Among 10 crystals of three elements, find one with a density of 7.09 g/cm³ to within 0.10 g/cm³. Each candidate needs its own PBE+D3(BJ) calculation in VASP. The table below gives the known mean atomic mass of each candidate.

```
candidate  structure  mean atomic mass (u)
Hg2SbBr          R3m                 150.7
Zr2SeS3          R3m                  59.6
YSbTe4         P-6m2                 120.2
NbWS4             Pm                  67.5
AgS2N           Imm2                  46.5
LiAsO2          P3m1                  28.5
VAlSe4          P2/m                  65.6
HfTeSe           R3m                 128.4
CrNiO4          C2/m                  29.1
InAgI4          P2/m                 121.7
```

Earlier results for crystals of three elements show a pattern. Those with a higher mean atomic mass mostly have a higher density. This guides our choice.

We begin with CrNiO4. It gives 4.61 g/cm³.

A higher mean atomic mass should bring the value up. So we try YSbTe4, at 120.2 u. The result is 6.25 g/cm³.

The value falls short. We choose Hg2SbBr next, since its mean atomic mass, 150.7 u, is higher. It gives 7.04 g/cm³.

So this crystal is the one sought. We stop here.